# Pressure as a means of setting the band gap of Al3InN4 (P-43m)

At which pressure does the band gap of Al3InN4 (P-43m) come to 2.63 eV, to within 0.01 eV? Calculations with PBE+D4 in CP2K are used to answer this. The calculations start from structures that had already been relaxed at the PBE level. Calculations are available only at the following settings: 0, 1.5, 3 and 4.5 GPa.

Starting at 0 GPa, the value obtained is 2.48 eV. At the extreme setting used first, the value was too low. This leaves only the settings on one side to be tried. The run at 3 GPa gives 2.58 eV. From the last two runs, a linear estimate puts the target at about 4.5 GPa. Of the settings available, 4.5 GPa lies closest, and there the result is 2.63 eV. This value meets the target of 2.63 eV within the tolerance, which concludes the search.